## How I picked one of the crystals of four elements for its effective electron mass

Here the goal is an effective electron mass of 0.319 mₑ, to within 0.020 mₑ, among 11 crystals of four elements. I did the calculations one by one with PBE in VASP 6.6.1.

Earlier calculations give the band gap of each candidate, listed in the table below.

```
candidate          band gap (eV)
BaSnP2O8 (C2/m)            3.670
Al2GaSb2As (Pm)            0.367
Al7GaAs4P4 (Pmm2)          1.279
ZnPb2Se2S (Cm)             1.086
MgZnTe2O8 (P2)             1.160
YScInN3 (Pm)               1.220
HfZn2SnN4 (Pc)             1.204
Mg4Zn4TeSe7 (Pm)           1.049
BaCaZr2O6 (Pmm2)           3.258
Ba2WTeO8 (I-4)             2.955
MgZn2CdO4 (R3m)            0.531
```

I chose the next candidate using a trend from earlier results: for crystals of four elements, a larger band gap mostly means a larger effective electron mass.

1. I began with Al2GaSb2As. Its effective electron mass comes out at 0.048 mₑ.
2. That is too low. The next candidate has a larger band gap. It is Al7GaAs4P4, at 1.279 eV, and it gives 0.307 mₑ.

So this is the crystal I was looking for.